**Mean nearest-neighbour distance of crystals of space group P3m1 that contain carbon: search for a target value**

This search looked among 12 crystals of space group P3m1 that contain carbon for one with a mean nearest-neighbour distance of 2.2434 Å, within 0.0200 Å, calculating one candidate after another with vdW-DF-C09 in SIESTA.

Each candidate's mean atomic mass, known beforehand, is given in the table below.

| candidate | mean atomic mass (u) |
|---|---|
| NbWC | 96.3 |
| Si3Ge2Sn2C3 | 50.3 |
| Ge2Sn2Pb3C3 | 104.0 |
| Ge2SnPb2C | 115.1 |
| Si2Ge2SnC | 55.4 |
| Sn3C | 92.0 |
| Si3C | 24.1 |
| Ge3C | 57.5 |
| NbVC | 52.0 |
| TaVC | 81.3 |
| BaCd2TeC | 100.4 |
| Mo3Ge2Sn2C3 | 70.7 |

The choice was guided by earlier results for crystals of space group P3m1 that contain carbon, in which a higher mean atomic mass mostly went with a larger mean nearest-neighbour distance.

1. The first candidate was Ge3C, with a mean nearest-neighbour distance of 2.1450 Å.
2. Being too low, the result pointed to a higher mean atomic mass. Mo3Ge2Sn2C3 (70.7 u) was calculated next and gave 2.2379 Å.

This was the crystal that was sought, and the search stopped after two runs.